## Pressure as a means of setting the mean nearest-neighbour distance of Ti2AlCu (Cmmm)

At which pressure does the mean nearest-neighbour distance of Ti2AlCu (Cmmm) come to 2.7758 Å, to within 0.0030 Å? Calculations with EAM in LAMMPS 22 Jul 2025 are used to answer this. Calculations are available only at the following settings: 0, 2, 4 and 6 GPa.

The first run, at 2 GPa, gives 2.7956 Å. So far the result is too high. It is known that pressure usually brings the atoms closer together. The search therefore moves to 4 GPa, which yields 2.7770 Å. The result is within the tolerance, so no further run is needed. In total, two runs were made.